# Tuning the volume per atom of HfIn2GeO7 (Cm) by biaxial strain in the (001) plane

For HfIn2GeO7 (Cm), the biaxial strain in the (001) plane is adjusted until the calculated volume per atom lies within 0.040 Å³ of 14.220 Å³. All runs use PBEsol in VASP 6.6.1. The set of permitted settings is restricted to -3, -1.5, 0, +1.5 and +3 %.

At 0 % the calculation yields 14.021 Å³.

It is known that stretching a crystal usually gives it more volume. With the present value too low, the next run uses +3 % and gives 14.416 Å³.

A straight line through the last two runs reaches the target at about +1.5 %. The nearest available setting is +1.5 %, which gives 14.221 Å³.

The result lies within the tolerance, so the search ends here.